### Biaxial strain in the (010) plane as a control on the volume per atom of WSnO5 (Pm)

We ask at which biaxial strain in the (010) plane the volume per atom of WSnO5 (Pm) reaches 14.54 Å³, within 0.04 Å³, and answer this with PBE calculations in VASP 6.6.1. No settings other than 0, +0.75, +1.5 and +2.25 % were considered in the runs.

We begin at 0 %, where the calculation yields 14.06 Å³. The current value is too low, and the physics offers a clear guide here: stretching a crystal usually gives it more volume. Following this, the search turns to +1.5 %, where the value is 14.43 Å³.

A linear estimate from the last two results places the target near +1.95 %. We therefore run at +2.25 %, the closest available setting, and obtain 14.61 Å³. The settings +1.5 % and +2.25 % are neighbours in the available range, and the target of 14.54 Å³ lies between their results, yet neither result falls within the tolerance. The closest is +2.25 %, with 14.61 Å³. A straight line between the two results would reach the target at about +1.96 %.